Among 15 crystals of four elements, we want the one whose minimum direct gap lies within 0.2 eV of 6.7 eV. We calculate the minimum direct gap for one candidate at a time with HSEsol, using VASP 6.6.1. Before these calculations, all structures had been relaxed with PBEsol.

The candidates and their known mean atomic mass are listed below.

| candidate | mean atomic mass (u) |
|---|---|
| Sr2TiPbO6 (P4/mmm) | 52.6 |
| Ba2ZrTiO6 (P4mm) | 51.0 |
| Ba2AgClO2 (R-3m) | 75.0 |
| BaSrTi2O6 (R3m) | 41.7 |
| ZnPb4Te4Se (R3m) | 148.4 |
| YSc2In3N6 (P3m1) | 50.6 |
| Sb2TeSeS (P2_1/m) | 96.4 |
| Y2SiGeO7 (Cm) | 35.5 |
| Ca2TiSnO6 (Amm2) | 34.3 |
| Sc2SiGeO7 (Cm) | 27.5 |
| KLaHf2O6 (Amm2) | 63.1 |
| Sr2MgWO6 (Fm-3m) | 47.9 |
| Ca2ZrTiO6 (P4/mmm) | 31.5 |
| ZrHf2TiS8 (I-42m) | 62.7 |
| ZnGeBi2O6 (R3) | 65.2 |

We rely on a trend seen earlier for crystals of four elements: where the mean atomic mass is higher, the minimum direct gap is mostly smaller. This helps decide which candidate comes next.

The calculation for Ba2ZrTiO6, our first candidate, returns 3.9 eV. That is below the target, so the next candidate should have a lower mean atomic mass: Sc2SiGeO7, whose mean atomic mass is 27.5 u. It gives 6.6 eV. That result is within the tolerance, so this crystal is the one sought.